We look among 9 crystals that contain aluminium for a volume per atom of 12.18 Å³ within 0.50 Å³, calculating one candidate after another with r2SCAN in the unnamed code. Known mean atomic mass of each candidate:

<table>
<tr><th>candidate</th><th>structure</th><th>mean atomic mass (u)</th></tr>
<tr><td>AlGaSiO5</td><td>Pc</td><td>26</td></tr>
<tr><td>ScAlO3</td><td>I4/mcm</td><td>24</td></tr>
<tr><td>AlGaO3</td><td>R-3</td><td>29</td></tr>
<tr><td>Al3Si5N9O</td><td>Pbcm</td><td>20</td></tr>
<tr><td>YAl3</td><td>Fm-3m</td><td>42</td></tr>
<tr><td>Al5Ga3As4P4</td><td>Cm</td><td>48</td></tr>
<tr><td>YAl3In2N6</td><td>P3m1</td><td>40</td></tr>
<tr><td>AlGa3SbAsP2</td><td>Pm</td><td>62</td></tr>
<tr><td>Al6Ag2AsP3Te4</td><td>Fmm2</td><td>66</td></tr>
</table>

Earlier results for crystals that contain aluminium show that those with a higher mean atomic mass mostly have a larger volume per atom. This guides the choice. Start with AlGaO3: 9.06 Å³. Too low, hence YAl3In2N6, with mean atomic mass 40 u, which is higher. It gives 10.75 Å³. A linear estimate places the target near a mean atomic mass of 49 u. Of the remaining candidates, Al5Ga3As4P4 (48 u) is closest and yields 22.14 Å³. Linear estimate from the last two results: mean atomic mass about 41 u. Closest remaining: YAl3 at 42 u, result 19.78 Å³. No remaining candidate lies in the required mean atomic mass window of 40 u to 42 u, which follows from the results and the rule that guided the search. The search therefore stops here, after four runs. Closest was YAl3In2N6, at 10.75 Å³.